**Tuning the lattice parameter a of HgS (P3_221) by pressure**

For HgS (P3_221), the pressure is sought at which the lattice parameter a equals 4.112 Å to within 0.006 Å. The calculations employ HSE06+D3 and were run in VASP 6.6.1. The runs are restricted to 0.5, 1, 1.5 and 2 GPa, and no other settings are available.

The initial run was made at 1.5 GPa and produced 4.144 Å.

Because pressure usually shortens the lattice parameters, a value that is too high indicates which side of the range to pursue. The run at 2 GPa was chosen on that basis and yields 4.113 Å.

The result is within the tolerance, so no further runs are required.